I want to find which of 12 crystals that contain copper has a formation energy of −2.44 eV/atom, within 0.09 eV/atom. I calculate the formation energy one candidate at a time with r2SCAN+D3(BJ)-ATM in the unnamed plane-wave code. I already have the mean atomic mass for all candidates, as follows.

| candidate | mean atomic mass (u) |
|---|---|
| Ga2Cu2Se3S (C2) | 66.94 |
| CuInS2 (P-4m2) | 60.62 |
| GaTlCu2S4 (I-42m) | 66.18 |
| KY2CuS4 (Cmcm) | 51.09 |
| InCuTe2 (I-42d) | 108.39 |
| TaCu3S4 (P-43m) | 62.48 |
| LaCuO2 (P6_3/mmc) | 58.61 |
| CuAg3O2 (R-3m) | 69.86 |
| CuIrW2 (Pmm2) | 155.86 |
| CuScO2 (P6_3/mmc) | 35.12 |
| In2Cu2SeS3 (C2) | 66.49 |
| CuH12C4N20F2 (P4nc) | 11.33 |

For crystals that contain copper, earlier results suggest that the formation energy is mostly higher when the mean atomic mass is higher. I pick the next candidate with this in mind. The first candidate is CuIrW2, and its formation energy comes out as 0.03 eV/atom. That is too high, so I take a crystal with a lower mean atomic mass: LaCuO2, with 58.61 u. It gives −2.50 eV/atom. That matches the target of −2.44 eV/atom, so the search ends here after two runs.